### Search over share of Ta replaced by Nb for a chosen Young's modulus of TaC (rock salt)

Target for TaC (rock salt): a Young's modulus of 438.9 GPa, within 4.0 GPa. I vary the share of Ta replaced by Nb and calculate each setting with PET-OMat-S in UPET. Runs are possible at 0, 25, 50, 75 and 100 % only, so I have to work with those points.

First run at 50 %: 423.3 GPa. The value is below the target, but one point is not enough to know which way to go. At 0 % I get 452.4 GPa. Taking the last two points as a straight line puts the target at roughly 23 %, so I go to 25 %, the nearest setting. It gives 439.5 GPa. Close enough to 438.9 GPa. I stop the search after three runs.